Find the share of S replaced by Se that brings the formation energy of Hf3P2S3 (P-62m) to -1.13 eV/atom within 0.01 eV/atom. Calculations use PET-OMat-S in UPET. The runs are restricted to 0, 33.3, 66.7 and 100 %, and no other settings are available.

The first run, at 33.3 %, gives -1.05 eV/atom.

The result is too high. To find the direction a second run is needed: at 66.7 % it gives -0.96 eV/atom.

Linearly, the target would lie at about 4 %. The closest setting available is 0 %. It gives -1.13 eV/atom.

That is close enough to the target, so we stop here.